# Crystals that contain aluminium with a given minimum direct gap

The search seeks, among 15 crystals that contain aluminium, one with a minimum direct gap of 1.00 eV to within 0.10 eV, calculating each candidate in turn with AM05 in Quantum ESPRESSO 7.5. Before these calculations, the structures were relaxed with PBEsol. The candidates, with their known mean atomic mass:

```json
[
  {"candidate": "Al6GaN7", "structure": "R3m", "mean atomic mass (u)": 23.5},
  {"candidate": "AlGa4P5", "structure": "R3m", "mean atomic mass (u)": 46.1},
  {"candidate": "YAlGaN3", "structure": "Cm", "mean atomic mass (u)": 37.9},
  {"candidate": "Al2GaN3", "structure": "Immm", "mean atomic mass (u)": 27.6},
  {"candidate": "LaAlO3", "structure": "cubic perovskite", "mean atomic mass (u)": 42.8},
  {"candidate": "Sr2TaAlO6", "structure": "R-3", "mean atomic mass (u)": 47.9},
  {"candidate": "ScAlGa2O6", "structure": "R3", "mean atomic mass (u)": 30.7},
  {"candidate": "YAl2GaO6", "structure": "R32", "mean atomic mass (u)": 30.9},
  {"candidate": "GaAlSb2", "structure": "R3m", "mean atomic mass (u)": 85.1},
  {"candidate": "AlCuO2", "structure": "R-3m", "mean atomic mass (u)": 30.6},
  {"candidate": "AlPO4", "structure": "I-4", "mean atomic mass (u)": 20.3},
  {"candidate": "La2ScAlO6", "structure": "P4/mmm", "mean atomic mass (u)": 44.6},
  {"candidate": "Al4InSb5", "structure": "R3m", "mean atomic mass (u)": 83.2},
  {"candidate": "Al2InN3", "structure": "P-3m1", "mean atomic mass (u)": 35.1},
  {"candidate": "AlSb", "structure": "wurtzite", "mean atomic mass (u)": 74.4}
]
```

Among crystals that contain aluminium, a higher mean atomic mass has mostly gone with a smaller minimum direct gap in earlier results. The choice of candidates follows this rule.

1. The first calculation, of Al2GaN3, yields 2.80 eV.
2. To lower the result, Sr2TaAlO6, with a higher mean atomic mass of 47.9 u, is calculated next: 3.66 eV.
3. With Sr2TaAlO6 the result moved away from the target, so mean atomic mass is an imperfect guide. To lower the result, GaAlSb2, with a higher mean atomic mass of 85.1 u, is calculated next: 0.30 eV.
4. From the last two results, a linear estimate gives a mean atomic mass of about 77.3 u. The closest candidate left is AlSb (74.4 u), which gives 0.99 eV.

This crystal is therefore the one sought, and the search ends.